# Looking through crystals of four elements for a target value of mean nearest-neighbour distance

Target: a mean nearest-neighbour distance of 2.15 Å, within 0.03 Å, for one of 14 crystals of four elements. Calculations are done one at a time with PBEsol in SIESTA 5.4.2.

Known mean atomic masses of the candidates:

| candidate | structure | mean atomic mass (u) |
|---|---|---|
| Mg3Pt3SnSb | Pmm2 | 112.3 |
| GaInBiAs | Pmm2 | 117.1 |
| Nb4TlO5F | P4/mmm | 61.4 |
| Ni3Sn2BiSb | Pm | 106.3 |
| Sr2InCu3O7 | Pmmm | 45.6 |
| TaNb2Al7Ni2 | Cm | 56.1 |
| AlGa7C2O8 | P1 | 37.1 |
| Zn2NiCuS8 | P-1 | 42.5 |
| CaMgMn2Bi4 | Pmm2 | 126.3 |
| AlGa3Te2S4 | Cm | 62.0 |
| Lu2AlGaO6 | R3 | 54.3 |
| ZrTaMoSi6 | P2 | 59.6 |
| Ba2CaZr3O9 | Amm2 | 48.8 |
| NbNiSi2Ge2 | F222 | 58.8 |

Choice of candidate uses a trend from earlier results: among crystals of four elements, those with a higher mean atomic mass mostly have a larger mean nearest-neighbour distance.

Beginning with NbNiSi2Ge2 gives 2.66 Å. The result is above target. Next comes AlGa7C2O8, whose mean atomic mass is lower at 37.1 u, and it gives 1.88 Å. A straight line through the last two results puts the target at a mean atomic mass of about 44.6 u. Nearest among those left is Sr2InCu3O7 (45.6 u), which gives 2.04 Å. The last two results, joined by a straight line, point to a mean atomic mass of about 51.4 u. Taking Ba2CaZr3O9, at 48.8 u, gives 2.18 Å. Search ends at Ba2CaZr3O9, which gives 2.18 Å.